This section reports on a search for the share of N replaced by P at which TaNb3N4 (Pmm2) attains a volume per atom of 10.60 Å³, with a tolerance of 0.20 Å³. All runs use PBEsol in Quantum ESPRESSO. Calculations can be carried out only at the following settings: 0, 25, 50, 75 and 100 %.

The initial run was made at 25 % and produced 11.87 Å³.

This value is too high, and a single run does not show in which direction to proceed. A second run was therefore made at 75 %, giving 14.33 Å³.

The last step went in the wrong direction, so the next run was made on the other side, at 0 %. It gave 10.64 Å³.

The search is therefore complete, having required three runs in total.